The aim was to identify, among 13 crystals of two elements, a crystal whose minimum optical phonon frequency is 135.1 cm⁻¹ to within 4.0 cm⁻¹, with each candidate calculated in turn by PET-MAD-S 1.6 in UPET 0.3.1.

Table entries below give the bulk modulus of each candidate as known from earlier calculations.

\begin{tabular}{lr}
\hline
candidate & bulk modulus (GPa) \\
\hline
Na2Au3 (Immm) & 46 \\
Al6Ru (R-3) & 119 \\
ThSn3 (Cu3Au type) & 78 \\
GaSb (I-4m2) & 59 \\
Mo4C3 (Cmmm) & 304 \\
Al2Sn (CdI2 type) & 63 \\
YSn3 (Cu3Au type) & 56 \\
TaN (WC type) & 261 \\
CuIr (WC type) & 222 \\
Ta3W4 (R3) & 193 \\
GaAs (wurtzite) & 64 \\
Ti4Al3 (P6\_3/m) & 98 \\
TaIr3 (Cu3Au type) & 273 \\
\hline
\end{tabular}

Since earlier results for crystals of two elements show that a higher bulk modulus mostly goes with a higher minimum optical phonon frequency, the candidates are chosen with this in mind.

For the first candidate, GaSb, the calculation gives 75.0 cm⁻¹.

With the result below the target, we turned to Ti4Al3, whose bulk modulus of 98 GPa is higher, and found 132.3 cm⁻¹.

As this value agrees with 135.1 cm⁻¹ within the tolerance, this is the crystal sought, and the search ends here.